Using Stillinger-Weber in LAMMPS 22 Jul 2025, we look for the share of Se replaced by S at which Cd4TeSe3 (Cm) reaches a mean nearest-neighbour distance of 2.5600 Å, allowing a deviation of 0.0040 Å. The calculations can only be run at the following settings: 0, 33.3, 66.7 and 100 %.

At 0 %, the starting point, the result is 2.6409 Å. Since the first run, made at the end of the range, gave a value that was too high, every setting that could lower it lies on the same side. We take 66.7 % next and find 2.5772 Å. A linear estimate based on the last two runs places the target at roughly 85 %. At 100 %, the closest setting we can use, the result is 2.5597 Å. With this value inside the tolerance, the search is complete after three runs.